### Search among crystals of four elements for a crystal with a set maximum zone-centre phonon frequency without LO shift

It is to be found which of 9 crystals of four elements reaches a maximum zone-centre phonon frequency without LO shift of 562.23 cm⁻¹ to within 20.00 cm⁻¹. For this, MACE-MPA-0 calculations in MACE 0.3.16 are run on one candidate at a time.

Below, the candidates are listed together with their bulk modulus, known from earlier calculations.

| candidate | bulk modulus (GPa) |
|---|---|
| Ca3Li3CdPb (R-3m) | 22.1 |
| LiPbIO (C2/m) | 17.9 |
| Hf3VCN3 (Amm2) | 251.2 |
| BaSrCu2O4 (Amm2) | 85.3 |
| NiCu4AgSn2 (Amm2) | 103.8 |
| ZrTiMo2N4 (P3m1) | 325.8 |
| KLiTa2O6 (Pmm2) | 139.0 |
| HfVSn2S8 (C2/m) | 42.4 |
| LuScGa2O6 (P-3m1) | 167.6 |

Among crystals of four elements, a higher bulk modulus has mostly been found together with a higher maximum zone-centre phonon frequency without LO shift in earlier results. The choice of the next candidate is guided by this. A first calculation was made for KLiTa2O6, giving 836.51 cm⁻¹. That is too high, so the next candidate should have a lower bulk modulus: Ca3Li3CdPb, with a bulk modulus of 22.1 GPa. It gives 263.89 cm⁻¹. A linear estimate from the last two results places the target near a bulk modulus of 83.0 GPa. The closest remaining candidate is BaSrCu2O4, at 85.3 GPa, for which 556.64 cm⁻¹ was obtained. This crystal is therefore taken to be the one sought, and the search is concluded after three runs.